Exercise: finding a wanted band gap among crystals of space group Cm

Problem: which of 11 crystals of space group Cm has a band gap of 0.41 eV, within 0.05 eV? We calculate the band gap one candidate at a time, with PBEsol in VASP.

Earlier calculations give the formation energy of each candidate. The table below lists these values.

```
candidate      formation energy (eV/atom)
Zn5CdTe6                           -0.384
YSc5InN7                           -1.703
Zn3CdTeSe2S                        -0.570
In4CuAg6Au                         -0.056
Al5GaAs3P3                         -0.467
AlGa2In3As3P3                      -0.246
TaNbGa2O8                          -2.485
Zr4TeSe2S5                         -1.420
Sn4Te3SeS4                         -0.273
GaInAsN                            -0.044
Al2B3P5                            -0.281
```

Among crystals of space group Cm, a higher formation energy mostly goes with a smaller band gap. This is known from earlier results. It helps us choose the next candidate.

Step 1: calculate Zn5CdTe6. The result is 1.06 eV. That value is too high. A higher formation energy should help, so we try GaInAsN (-0.044 eV/atom). The result is 0.00 eV. A linear estimate from the last two results suggests a formation energy of about -0.176 eV/atom. Among those left, AlGa2In3As3P3 is nearest, at -0.246 eV/atom. Its result is 0.19 eV. The result falls short of the target. The next candidate should have a lower formation energy. We take Al2B3P5, whose formation energy is -0.281 eV/atom, and obtain 0.43 eV. This is within the tolerance. So this crystal is the one we were looking for.